At which share of As replaced by P does the maximum zone-centre vibration frequency of In2CdSnAs4 (I-42m) come to 303 cm⁻¹? The tolerance is 2 cm⁻¹. To answer this, I ran PET-OMat-S calculations in UPET 0.3.1. We were limited to runs at 0, 25, 50 and 100 %.

I started at 0 %. This gives 210 cm⁻¹.

The first result, taken at the outermost setting, was under the target. The search can only move one way from there, so 50 % followed, giving 304 cm⁻¹.

This value is close enough to 303 cm⁻¹. No further runs are needed.

Interpolation between the runs suggests that 303 cm⁻¹ is reached exactly at about 49.5 %.